Finding the pressure that gives NbRuW2O8 (Cmmm) a wanted lattice parameter b

We want the lattice parameter b of NbRuW2O8 (Cmmm) to be 6.8233 Å, within 0.0040 Å, and vary the pressure to get there. The calculations use PBEsol in VASP 6.6.1. Only the following settings can be run: 0, 3, 6, 9 and 12 GPa.

Run 1 is at 0 GPa. It gives 6.9077 Å. Current value: too high. Because pressure usually shortens the lattice parameters, the search moves toward 6 GPa. Result: 6.8638 Å. A linear estimate through the two latest runs points to about 11.5 GPa. Taking the nearest setting, 12 GPa, we obtain 6.8255 Å. Since this lies within the tolerance, the setting is accepted and the search ends.